### Searching crystals of three elements for a target minimum direct gap

This search looks for a minimum direct gap of 1.37 eV, within 0.20 eV, among 12 crystals of three elements, calculating one candidate at a time with HSE06@PBE in GPAW 26.7.0. Structures come from a prior relaxation with PBEsol.

The mean atomic mass is already known for every candidate:

\begin{tabular}{lrr}
\hline
candidate & structure & mean atomic mass (u) \\
\hline
BaSiN2 & Cmce & 48.36 \\
Ba2HfO4 & I4/mmm & 73.88 \\
LuTlTe2 & I4/mcm & 158.64 \\
MgBeSe2 & P3m1 & 47.81 \\
Tl3I2Br & P4/mmm & 157.81 \\
ZnPbTe2 & P-4m2 & 131.94 \\
MgCd2S3 & Imm2 & 57.55 \\
Al5As2P3 & Imm2 & 37.77 \\
GaInO3 & R3c & 46.51 \\
LiNbO3 & C2/m & 29.57 \\
LaIO & P4/nmm & 93.94 \\
Na2CO3 & C2/m & 17.66 \\
\hline
\end{tabular}

The choice draws on earlier results for crystals of three elements: there, a higher mean atomic mass usually comes with a smaller minimum direct gap.

1. For MgBeSe2, the first candidate, the minimum direct gap comes out as 3.62 eV.
2. Since the result lies above the target, LaIO comes next, with a higher mean atomic mass of 93.94 u. Its value is 5.13 eV.
3. The result for LaIO moved away from the target, against the rule of thumb, so the mean atomic mass is not all that counts. The search goes on. A higher mean atomic mass should lower the result, so LuTlTe2 (158.64 u) follows and gives 1.50 eV.

This is the crystal the search was looking for.